Let's find which biaxial strain in the (001) plane brings the density of Nb2MoSi6 (C222) to 6.15 g/cm³, within 0.01 g/cm³. The calculations use PBEsol in VASP 6.6.1. The set of possible runs is limited to -2.25, -1.5, -0.75 and 0 %.

At 0 %, the first calculation comes out at 5.94 g/cm³. The value so far is too low. We know that stretching a crystal usually lowers its density, so the next setting should lie on the side that corrects this. That points to -1.5 %, which gives 6.08 g/cm³.

If we draw a straight line through the last two runs, it reaches the target at about -2.25 %. The nearest setting we can use is -2.25 %, and that gives 6.15 g/cm³. Since this is within the tolerance of the target value, there is no need for another run.